Calculations with PET-OMAD-S, run in UPET 0.3.1, are used to find the share of Ca replaced by Pb at which CaSe (rock salt) has a volume per atom of 25.27 Å³ to within 0.20 Å³. The choice of setting is confined to 0, 25, 50, 75 and 100 %.

Starting at 100 % gives 28.43 Å³. An extreme setting was tried first and gave too high a value. The remaining options all lie on one side, so 50 % comes next: 27.06 Å³. Moving on in the same direction to 25 % gives 26.22 Å³. The last step helped but did not reach the target. The next run, at 0 %, gives 25.25 Å³. This is within the tolerance, so the search ends.

For reference, the runs are tabulated here in the sequence in which they were made.

\begin{tabular}{lr}
\hline
share replaced (\%) & volume per atom (Å³) \\
\hline
100 & 28.43 \\
50 & 27.06 \\
25 & 26.22 \\
0 & 25.25 \\
\hline
\end{tabular}